Out of 8 crystals that contain boron, I looked for one with a net spin moment per atom of 0.096 μB, within 0.020 μB. Each candidate was calculated in turn using LDA in VASP 6.6.1. The table below lists the density of states near the Fermi level of each candidate, taken from earlier calculations.

```
candidate  structure  DOS within 0.2 eV of the Fermi level (states/eV per atom)
Fe3CoB2         Fmm2                                                       0.85
Fe2B          I4/mcm                                                       1.06
MnFe2NiB4         Pm                                                       0.58
FeNiB2          Amm2                                                       0.50
MnPd3B2C2      P-6m2                                                       0.36
FePtB2          Amm2                                                       0.53
LaCo3B         Pm-3m                                                       0.73
FePdB2          Amm2                                                       0.56
```

The choice of candidates was guided by earlier results for crystals that contain boron, in which a higher density of states near the Fermi level is mostly accompanied by a larger net spin moment per atom.

I began with MnFe2NiB4, which gives 0.353 μB. Since the result is too high, I moved to FeNiB2, whose density of states near the Fermi level is lower at 0.50 states/eV per atom, and this gives 0.106 μB. The result is within the tolerance of the target, which means this is the crystal being looked for. The search took two runs.